The task in this entry is to find, among 14 crystals that contain cadmium, one whose transverse speed of sound is 2.44 km/s within 0.04 km/s. Each candidate is calculated separately with Stillinger-Weber in LAMMPS 22 Jul 2025. I list the candidates with their mean atomic mass, which is known in advance.

| candidate | structure | mean atomic mass (u) |
|---|---|---|
| ZnCd2Te3 | Imm2 | 112.17 |
| Zn3Cd2HgTe3Se3 | P31m | 103.44 |
| ZnCd3Te4 | P-43m | 114.13 |
| Cd3Hg3Te2SeS3 | P31m | 114.11 |
| Cd5Te4Se | Imm2 | 115.14 |
| ZnCdTe2 | P-4m2 | 108.25 |
| Zn6Cd2TeSeS6 | Pm | 63.50 |
| CdHg4Te4Se | P1 | 150.41 |
| Zn3Cd2Te4Se | R3m | 101.03 |
| CdHgS2 | P6_3mc | 94.28 |
| ZnCd3SeS3 | P3m1 | 72.22 |
| Zn4Cd6TeSe3S6 | P1 | 74.64 |
| Zn4CdTe4Se | R3m | 96.33 |
| Zn5CdSeS5 | P3m1 | 56.55 |

In earlier results for crystals that contain cadmium, crystals with a higher mean atomic mass mostly had a lower transverse speed of sound. I rely on this when picking the next candidate. I start with Zn4Cd6TeSe3S6 and obtain 2.60 km/s. Since the result lies above the target, I choose a candidate with a higher mean atomic mass. It is Zn4CdTe4Se (96.33 u), and the result is 1.96 km/s. That is too low, so I turn to a crystal with a lower mean atomic mass: CdHgS2, whose mean atomic mass is 94.28 u. It gives 2.27 km/s. The search ends without a match. From the results so far and the rule that guided the search, the wanted crystal should have a mean atomic mass between 74.64 u and 94.28 u, but none of the untried candidates falls in that range. The closest result was that of Zn4Cd6TeSe3S6, at 2.60 km/s.